We seek the biaxial strain in the (001) plane at which ZrO2 (P4_2/nmc) has a minimum direct gap of 4.626 eV, to within 0.050 eV, and we use r2SCAN in Quantum ESPRESSO 7.5 to find it. A relaxation with PBEsol precedes these calculations and fixes the crystal structures. Our calculations admit no settings other than -2.4, -1.2, 0, +1.2 and +2.4 %.

We start the search at 0 %, which gives 4.772 eV. We are above the target but cannot yet tell which way to move, so we calculate at -1.2 % as well. This gives 4.854 eV. The last two runs, joined by a straight line, point to roughly +2.1 %. We choose +2.4 %, the nearest available setting, and find 4.244 eV. Since the target falls between the values at 0 % and +2.4 %, the next run goes to +1.2 %, which lies between them. We obtain 4.514 eV. Between the neighbouring settings 0 % and +1.2 % the result passes the target of 4.626 eV, but neither of them lands within the tolerance. The nearest result belongs to +1.2 % and equals 4.514 eV. A straight line through both results meets the target at roughly +0.7 %.